## Screening crystals of space group P6/mmm for a target maximum atomic spin moment

Target: a maximum atomic spin moment of 2.31 μB, within 0.05 μB, among 9 crystals of space group P6/mmm. Candidates are calculated one at a time with PBEsol in SIESTA.

The table below lists the density of states near the Fermi level of every candidate, taken from earlier calculations.

| candidate | DOS within 0.2 eV of the Fermi level (states/eV per atom) |
|---|---|
| Mn3Ge2Sn | 0.47 |
| CaNi5 | 1.22 |
| Mn3CdGe2 | 0.65 |
| Mn3ZnGe2 | 0.98 |
| Mn3Ge2Pb | 0.46 |
| MnB2 | 0.31 |
| LaCo5 | 1.56 |
| NiPd | 1.60 |
| CrB2 | 0.85 |

Guide for the choice: in earlier results on crystals of space group P6/mmm, those with a higher density of states near the Fermi level mostly had a smaller maximum atomic spin moment.

Mn3ZnGe2 is calculated first: 1.75 μB. Below target. Mn3CdGe2, whose density of states near the Fermi level is lower at 0.65 states/eV per atom, gives 2.34 μB. This crystal satisfies the search for 2.31 μB. Total: two runs.